# Finding the strain along [100] under uniaxial stress that gives Sc2AlInN4 (Cmmm) the right uniaxial stress

This search looks for the strain along [100] under uniaxial stress that brings the uniaxial stress of Sc2AlInN4 (Cmmm) to 6.4 GPa, to within 0.7 GPa, using PBE in VASP 6.6.1. Because runs can only be performed at -2, -1, +1 and +2 %, the question comes down to choosing among these settings.

The search begins at +1 %, where the result is 3.3 GPa.

It is known that more stretching needs more tensile stress. Since the value found so far is too low, the search shifts accordingly to +2 %, where the result is 6.5 GPa.

That falls inside the tolerance, which brings the search to a close.